# On the strain along [100] under uniaxial stress required for a given minimum direct gap in LaLuO3 (C2/m)

The question addressed here is what strain along [100] under uniaxial stress gives LaLuO3 (C2/m) a minimum direct gap of 4.365 eV, allowing a deviation of 0.005 eV. It is answered by calculations with r2SCAN in VASP. Results can be obtained at -1, 0, +1 and +2 %, but not at intermediate or further settings.

A first calculation at 0 % gives a value of 4.426 eV. Being above the target, the first value does not by itself indicate how to proceed, so +1 % is tried next and gives 4.397 eV. The last two runs, joined by a straight line, point to approximately +2.1 %. At +2 %, the closest available setting, the value is 4.363 eV. As this lies within the tolerance around the target value, 4.365 eV, the search stops here after three runs.